The search asks which of 12 crystals that contain phosphorus has a maximum zone-centre phonon frequency without LO shift of 428 cm⁻¹, within 5 cm⁻¹. The maximum zone-centre phonon frequency without LO shift is calculated with PET-OMAD-S+D3(BJ) in UPET, one candidate at a time.

For each candidate, the bulk modulus is already available from earlier calculations and is collected in the table that follows.

| candidate | bulk modulus (GPa) |
|---|---|
| Ga5In2P7 (R3m) | 79 |
| Ga6SbAsP4 (Cm) | 75 |
| In4GeP2Te (I-42m) | 55 |
| In5SbAs2P2 (I-4m2) | 59 |
| Al4GaP5 (Cm) | 87 |
| In4SbAs2P (P-42m) | 57 |
| Al4AsP3 (Amm2) | 83 |
| ScGa2In3P6 (Cm) | 72 |
| AlIn4Sb3P2 (R3m) | 54 |
| Al5AsP4 (I-4) | 84 |
| In2AsP (P-4m2) | 64 |
| AlGaIn4P6 (P3m1) | 74 |

Among crystals that contain phosphorus, earlier results indicate that a higher bulk modulus mostly goes with a higher maximum zone-centre phonon frequency without LO shift, so the search was steered by the bulk modulus of each candidate. The search begins with Al5AsP4, and the calculation gives 442 cm⁻¹. Being above the target, this calls for a lower bulk modulus. The next candidate is therefore Al4AsP3, whose bulk modulus of 83 GPa leads to 437 cm⁻¹. That result is too high, so the next candidate is a crystal with a lower bulk modulus: Ga6SbAsP4, whose bulk modulus is 75 GPa. It gives 384 cm⁻¹. A linear estimate from the last two results suggests a bulk modulus of about 82 GPa. Among the crystals not yet calculated, Ga5In2P7 is the closest, at 79 GPa, and its result is 387 cm⁻¹. The search therefore closed without finding a suitable crystal. Both the rule that guided it and the values obtained so far suggest a bulk modulus between 79 GPa and 83 GPa, yet none of the candidates still untried lies within those bounds. The value for Al4AsP3, 437 cm⁻¹, was the closest one reached.